Determination of the strain along [110] under uniaxial stress at which ScAl3N4 (Pm-3m) attains a prescribed density

Calculations with PBEsol, performed with VASP, are used to establish at which strain along [110] under uniaxial stress the density of ScAl3N4 (Pm-3m) comes to 4.113 g/cm³ within 0.004 g/cm³. The settings open to calculation are restricted to 0, +1, +2 and +3 %.

The search is begun at +2 %, where 4.059 g/cm³ is obtained. Because the current result is too low and stretching a crystal usually lowers its density, the search proceeds to +1 %. The value found there is 4.086 g/cm³. If the last two runs are joined by a straight line, the target is reached at about 0.0 %. The nearest setting that can be used is 0 %, where the value is 4.114 g/cm³. This is within the tolerance, and the search ends.